# Ge3C2S2 (P3): solving for the biaxial strain in the (0001) plane that yields a given density

This search looks for the biaxial strain in the (0001) plane that brings the density of Ge3C2S2 (P3) to 3.72 g/cm³ within 0.01 g/cm³, using GPAW with PBEsol. The set of settings that can be run is fixed to 0, +1, +2 and +3 %.

Our first setting is 0 %, which gives 3.86 g/cm³. The result so far is too high. Since stretching a crystal usually lowers its density, the next run moves to +1 %, which gives 3.79 g/cm³.

From the last two runs, a linear estimate lands at about +2.0 %. The closest setting we have is +2 %. There the value is 3.72 g/cm³. That is close enough to 3.72 g/cm³, and the search ends after three runs.